A target lattice parameter a of 3.2511 Å, with a tolerance of 0.0020 Å, is set for Ta (bcc). The required pressure is located by calculations with PBEsol in ABINIT. Runs are restricted to 0, 2, 4, 6 and 8 GPa.

The initial calculation is performed at 0 GPa and yields 3.2827 Å. Because pressure usually shortens the lattice parameters, and the value so far is too high, the search was moved to 2 GPa. A value of 3.2721 Å was found.

A straight-line estimate through the last two points gives about 6.0 GPa. The nearest available setting is 6 GPa, and it yields 3.2519 Å. This is within the tolerance, and the search ends after three runs.